**Search among crystals that contain nitrogen for a target effective hole mass**

Among 9 crystals that contain nitrogen, a crystal with an effective hole mass of 0.42 mₑ (tolerance 0.04 mₑ) is sought. Each candidate is calculated separately with r2SCAN in VASP. Prior to these calculations, all structures were relaxed with PBE.

For each candidate, the band gap from earlier calculations is as follows.

\begin{tabular}{lrr}
\hline
candidate & structure & band gap (eV) \\
\hline
ZrTi5N4O6 & Cm & 2.0 \\
Sc8AlInN10 & P-1 & 0.9 \\
Al8P7N & R3m & 1.1 \\
Sc2Al3BN6 & P3m1 & 2.6 \\
Al2GaN3 & Immm & 3.1 \\
Y2Al3BN6 & P3m1 & 1.4 \\
ScAlGa2N4 & P3m1 & 2.8 \\
Sc2AlN3 & I-4m2 & 2.5 \\
YSc2InN4 & R3m & 1.2 \\
\hline
\end{tabular}

Among crystals that contain nitrogen, a larger band gap has mostly gone with a larger effective hole mass in earlier results. The next candidate is chosen on this basis.

1. The first candidate is ZrTi5N4O6. Its effective hole mass is 0.90 mₑ.
2. The value is too high. Y2Al3BN6, with its smaller band gap of 1.4 eV, is calculated next and yields 1.02 mₑ.
3. For Y2Al3BN6, the deviation from the target increased, against the expected tendency. This shows that band gap is not the only factor. The search proceeds. Since the value exceeds the target, the search moves to a smaller band gap. Al8P7N, at 1.1 eV, gives 0.45 mₑ.

This is the crystal that was looked for. No further candidates are examined.